## The melting point of TiC (rock salt) as the pressure is varied

Using r2SCAN in VASP, we searched for the pressure at which TiC (rock salt) has a melting point of 3388.55 K, within 30.00 K. A machine-learned potential gave a first melting point, which was then corrected to r2SCAN. Only 0, 2.5, 5 and 10 GPa are available as settings for the runs.

At 0 GPa, the result is 3187.05 K. Since the first run used an extreme setting and came out too low, the search could only continue in one direction. 2.5 GPa was next and gave 3315.48 K. From a straight line through the last two results, the target lies at about 3.9 GPa. At 5 GPa, the closest setting, the value is 3476.57 K. No available setting reaches 3388.55 K within the tolerance. The two neighbouring settings 2.5 GPa and 5 GPa give results on either side of it. Of these, 2.5 GPa is closer, with 3315.48 K. Linear interpolation places the target at about 3.6 GPa.